## Finding a crystal with a given minimum direct gap among crystals that contain yttrium

Which of 11 crystals that contain yttrium comes to a minimum direct gap of 3.4 eV, within 0.1 eV, is found by calculating the candidates one after another with r2SCAN in VASP. For each of the candidates, the formation energy is known from previous calculations:

```
candidate  structure  formation energy (eV/atom)
Y3AlO6           R-3                      −3.625
CsYSe2          R-3m                      −2.036
YTlSe2          R-3m                      −1.627
NaYBr2Cl2        R3m                      −2.196
La2YAlO6      P4/mmm                      −3.431
YScIn2N4          Cm                      −1.006
Y3InN4          R-3m                      −1.514
YSc2AlO6         R-3                      −3.616
YScO3         I4/mcm                      −3.696
YSc4BN6         P2/m                      −1.400
YAuO2       P6_3/mmc                      −2.495
```

Earlier results for crystals that contain yttrium show that those with a higher formation energy mostly have a smaller minimum direct gap. This trend guides the choice among the candidates. The calculation for La2YAlO6, the first candidate, gives 2.3 eV. The result is below the target. Turning to a crystal with a lower formation energy, we pick YScO3 (−3.696 eV/atom) and get 3.5 eV. The value now falls within the accepted range around the target, so this is the crystal the search was after.